### Matching a target Debye temperature within crystals of space group Cc

We screened 11 crystals of space group Cc for a Debye temperature of 396 K, within 10 K, by calculating one candidate at a time with PET-OMat-S in UPET.

For each candidate, the mean nearest-neighbour distance had been obtained in earlier calculations. These values are shown below.

```
candidate  mean nearest-neighbour distance (Å)
CdAgAsS3                                  2.38
Na3BSe2S                                  2.32
RuWN2                                     2.05
WSnO5                                     1.91
CdSnAsP                                   2.59
Ni2BC                                     1.77
NbInBi                                    2.92
Si3GeC2                                   1.99
YAlGaN3                                   1.97
NbGaBi                                    2.83
NbAlBi                                    2.83
```

Previous results on crystals of space group Cc showed the mean nearest-neighbour distance and the Debye temperature mostly moving in opposite directions, those with a larger mean nearest-neighbour distance having a lower Debye temperature. This guided the search.

We began with Si3GeC2, which gave 761 K. The value lay above the target, and the search moved to a larger mean nearest-neighbour distance. The candidate NbAlBi, with a mean nearest-neighbour distance of 2.83 Å, gave 260 K. A linear estimate based on the last two results gave a mean nearest-neighbour distance of about 2.60 Å. The candidate CdSnAsP, with 2.59 Å, was closest and resulted in 250 K. The value for CdSnAsP did not follow the rule of thumb and lay further from the target. The mean nearest-neighbour distance alone thus did not decide the outcome, and the search proceeded. As the result was too low, CdAgAsS3 followed, with a smaller mean nearest-neighbour distance of 2.38 Å. It gave 200 K. The result for CdAgAsS3 moved away from the target, contrary to the rule of thumb, so the mean nearest-neighbour distance did not determine the outcome alone. The search continued. To raise the result, we selected RuWN2, whose mean nearest-neighbour distance of 2.05 Å was smaller, and obtained 394 K. This crystal was accordingly the one sought, and no further candidates were examined after five runs.